The aim is to find the biaxial strain in its plane at which GeSe (single layer) has a band gap of 1.09 eV, within 0.03 eV. Each run is a PBE calculation in VASP 6.6.1. Calculations are limited to -3, -1.5, 0, +1.5 and +3 %.

At 0 %, the result is 1.15 eV. The value is too high, and a single point gives no direction. A second run at +1.5 % gives 1.25 eV. A linear estimate from the last two runs puts the target near -0.9 %. The next run is at -1.5 %, the closest setting available, and gives 0.98 eV. Between the neighbouring settings -1.5 % and 0 % the result passes through 1.09 eV, yet neither is within tolerance. The nearer of the two is 0 %, giving 1.15 eV. The linear estimate for the target is about -0.5 %.